At which biaxial strain in the (010) plane does BN (Fmm2) have a minimum direct gap of 5.96 eV? Tolerance 0.02 eV. Runs use mBJ in VASP 6.6.1. Before these runs, all structures were relaxed with rev-vdW-DF2. Settings are limited to 0, +1.5, +3 and +4.5 %. Other values cannot be run.

First calculation at +1.5 % gives 6.21 eV. Over the target. A second setting is needed, +4.5 %. Result is 5.97 eV. Close enough to 5.96 eV. Search done after two runs.